Screening crystals of space group P4/mmm that contain oxygen for a target density of states near the Fermi level

Which of 11 crystals of space group P4/mmm that contain oxygen has a density of states near the Fermi level of 0.411 states/eV per atom, within 0.010 states/eV per atom? The density of states near the Fermi level is calculated for one candidate at a time with revPBE in Quantum ESPRESSO 7.5. The crystal structures were relaxed with PBE before these calculations. Below, each candidate appears with its known mean atomic mass.

| candidate | mean atomic mass (u) |
|---|---|
| YTiSO2 | 40.2 |
| Sr2HfRuO6 | 55.1 |
| Ba2TaCoO6 | 61.1 |
| Ba2TiTaO6 | 59.9 |
| BaAl2PbO6 | 49.4 |
| FePbO2 | 73.8 |
| Ba2TaRuO6 | 65.3 |
| CdCuO2 | 52.0 |
| NbFePb2O6 | 65.9 |
| CaFeO2 | 32.0 |
| TaPb2BiO6 | 90.0 |

Since earlier results for crystals of space group P4/mmm that contain oxygen show a lower density of states near the Fermi level mostly where the mean atomic mass is higher, the candidates are chosen with this in mind. For Ba2TiTaO6, the first candidate, the result is 0.240 states/eV per atom. For YTiSO2, chosen for its lower mean atomic mass of 40.2 u after a result that was too low, the calculation gives 0.336 states/eV per atom. The next candidate, CaFeO2, has a lower mean atomic mass (32.0 u), as the last result was too low. It gives 0.449 states/eV per atom. Search outcome: the results so far and the rule guiding the search indicate that the wanted crystal should have a mean atomic mass between 32.0 u and 40.2 u. None of the untried candidates falls in that range. The closest value found was that of CaFeO2, at 0.449 states/eV per atom, after three runs.